# Searching crystals that contain bismuth for a target bulk modulus

Which of 14 crystals that contain bismuth has a bulk modulus of 68.09 GPa, within 4.00 GPa? We calculate the bulk modulus for one candidate at a time with PET-OMAD-S in UPET 0.3.1. Known values of the volume per atom from earlier calculations are given for all candidates in the table below.

| candidate | structure | volume per atom (Å³) |
|---|---|---|
| LiBi | P4/mmm | 23.1 |
| LuScBiSb | R3m | 26.9 |
| Ca4Au2PbBi | R-3m | 26.1 |
| TaNbBi2 | Imm2 | 22.4 |
| Sc3BiN4 | C2/m | 12.5 |
| TaNbBiAs | Imm2 | 19.7 |
| LiCdBi | half-Heusler | 26.1 |
| Sc2BiSb | P4/mmm | 25.3 |
| Cu3Au3Bi2 | Amm2 | 18.2 |
| YBi | rock salt | 30.3 |
| BiF3 | ReO3 type | 23.1 |
| GaBi | wurtzite | 31.6 |
| Ga2InBi2Sb | P3m1 | 32.6 |
| RbMgBi | P4/nmm | 35.0 |

Within crystals that contain bismuth, earlier results show that the bulk modulus is mostly lower when the volume per atom is larger. Candidates are chosen with this in mind. We start with LuScBiSb and obtain a bulk modulus of 55.69 GPa. The value is too low. Sc2BiSb, with a smaller volume per atom of 25.3 Å³, comes next and gives 67.72 GPa. With this result the target of 68.09 GPa is met, and the search among the crystals is complete.